Setting the lattice parameter c of Hf3Al3C5 (P6_3/mmc) by variation of pressure

For Hf3Al3C5 (P6_3/mmc), the pressure is sought at which the lattice parameter c equals 27.28 Å to within 0.02 Å. The lattice parameter c is calculated with PBE using VASP. It should be recorded that runs were possible at 0, 2, 4 and 6 GPa and at no other settings.

The first run, at 0 GPa, gave 27.49 Å. The present result is too high, and because pressure usually shortens the lattice parameters, the appropriate side of the range is clear. The next run, at 2 GPa, returned 27.38 Å. A straight line through the last two runs reaches the target at about 3.8 GPa. The nearest available setting, 4 GPa, gave 27.28 Å. The result agrees with the target of 27.28 Å within the tolerance, so no further runs are needed. The search took three runs.